For ScTaC2 (Pmmn), we ask which strain along [100] under uniaxial stress gives a density of 8.76 g/cm³, with a tolerance of 0.01 g/cm³, and answer it with SevenNet-0 runs in SevenNet. Runs can be performed at -3, -2, -1 and 0 %, but not at any intermediate setting.

At 0 %, the first result is 8.65 g/cm³.

Because stretching a crystal usually lowers its density, a value that is too low points toward −1 %. That run gives 8.69 g/cm³.

Fitting a straight line to the last two runs gives about −2.8 %. Running at −3 %, the nearest setting, yields 8.77 g/cm³.

This is within the tolerance, so the search ends here after three runs.